I now ask what share of Ge replaced by C brings the mean nearest-neighbour distance of Si7Ge3Sn2 (Cm) to 2.1376 Å, allowing a tolerance of 0.0200 Å. To find out, I carried out a series of PBE calculations in CP2K 2026.2. Calculations are available only at the following settings: 0, 33.3, 66.7 and 100 %.

The first run, at 33.3 %, gives 2.2742 Å.

That is too high, but from one point alone I cannot tell which direction lowers it. I therefore tried 66.7 % and obtained 2.1488 Å.

This meets the target of 2.1376 Å within the tolerance, which concludes the search.